The objective was a band gap of 5.515 eV (tolerance 0.020 eV) for LiNbO3 (R-3), adjusted through the thickness of a film with (10-11) faces. Runs were done in GPAW 26.7.0 with HSE06@PBE. The crystal structures had been relaxed with PBE beforehand. The available runs covered 4.3, 8.7, 13 and 17.3 Å, and nothing in between or beyond.

Run one was done at 13 Å and gave 5.566 eV. The result exceeded the target, and a single run did not show which way to go. A second run at 8.7 Å gave 5.523 eV. This satisfied the target value, 5.515 eV, within the tolerance. The search was stopped after two runs.